## Adjustment of strain along [001] under uniaxial stress to a target transverse strain in Ta2Ni (antifluorite)

For Ta2Ni (antifluorite), the strain along [001] under uniaxial stress is sought at which the transverse strain equals -0.332 % within a tolerance of 0.070 %. The calculations use PET-OMAD-S in UPET. At settings other than -1.6, -0.8, +0.8 and +1.6 %, no runs could be done.

The calculation at +1.6 % serves as a starting point and gives -0.691 %.

The current result is too low, and a crystal that is stretched in one direction usually shrinks across it. This fixes the side on which the next setting is chosen. At -0.8 % the calculation gives 0.356 %.

A straight line fitted through the two latest points meets the target near +0.78 %. The closest setting available, +0.8 %, yields -0.351 %.

With this value the tolerance is met, and the search is complete.